### The share of K replaced by Na required for a given volume per atom of K2Se (antifluorite)

The question considered here is at which share of K replaced by Na the volume per atom of K2Se (antifluorite) reaches 31.823 Å³, to within 0.600 Å³. It is answered by calculations with PBE in GPAW 26.7.0. Only the settings 0, 25, 50, 75 and 100 % are accessible to calculation.

Starting at 75 %, one obtains 29.761 Å³. The value falls short of the target. One run alone does not indicate the direction of change, so a further run follows at 100 %, giving 26.725 Å³. On a linear estimate from the preceding two runs, the target should be met near 58 %. The next run is at 50 %, the nearest setting available, and gives 32.937 Å³. For the neighbouring settings 50 % and 75 %, the results lie on either side of the target of 31.823 Å³. Neither is close enough to it. A linear estimate puts the target at about 59 %, and the closest of the available settings is 50 %, which gives 32.937 Å³.

For reference, every run is collected below in the order of execution.

| share replaced (%) | volume per atom (Å³) |
|---|---|
| 75 | 29.761 |
| 100 | 26.725 |
| 50 | 32.937 |